Among 8 crystals of the ReO3 type, one with a Fermi velocity of 7.272 ×10⁵ m/s within 0.090 ×10⁵ m/s is sought. The calculations use PBE in CP2K 2026.2, one candidate at a time. From earlier calculations, mean nearest-neighbour distance is already known for each candidate:

```
candidate  mean nearest-neighbour distance (Å)
TcO3                                    1.8854
MoSe3                                   2.4776
OsO3                                    1.8747
WS3                                     2.3347
WSe3                                    2.4719
MoS3                                    2.3431
MoO3                                    1.9154
ReO3                                    1.8801
```

Guiding the choice is a rule from earlier results for crystals of the ReO3 type: as mean nearest-neighbour distance rises, Fermi velocity mostly falls. Starting with WS3, the calculation gives 5.351 ×10⁵ m/s. Since the result is too low, MoO3 is chosen next for its smaller mean nearest-neighbour distance of 1.9154 Å, and it gives 1.908 ×10⁵ m/s. This moved away from the target. Clearly mean nearest-neighbour distance is not the only factor, as MoO3 shows, and the search continues. Since the result is too low, OsO3 is chosen next for its smaller mean nearest-neighbour distance of 1.8747 Å, and it gives 7.224 ×10⁵ m/s. With this result the crystal that was looked for has been found.